Which biaxial strain in the (11-20) plane yields an in-plane stress of -3.843 GPa (within 0.700 GPa) for TiFe2 (P6_3/mmc)? We answer with PBEsol calculations in VASP. Only -2, -1, +1 and +2 % are available as settings for the runs.

The first run, at -2 %, gives -7.640 GPa. We know that more stretching needs more tensile stress. With the current value too low, this points to -1 %, which yields -3.634 GPa. This matches the target -3.843 GPa within the tolerance, so no further run is needed. The search uses two runs. If we interpolate between the runs, the value reaches exactly -3.843 GPa at about -1.05 %.